The aim is to find the thickness of a film with (001) faces at which the surface energy of Al2O3 (C2/m) reaches 1.165 J/m², within 0.030 J/m². This is determined by calculations with r2SCAN in the unnamed code. The set of admissible settings is restricted to 5.5, 11, 16.5 and 22 Å.

A first calculation is carried out at 16.5 Å. It gives 1.730 J/m².

This is too high. Since a single run does not show in which direction to move, a second run is made at 11 Å, giving 1.718 J/m².

Since the previous step moved toward the target without reaching it, the setting is advanced to 5.5 Å, where the result is 1.158 J/m².

As this lies within the tolerance, the search terminates here.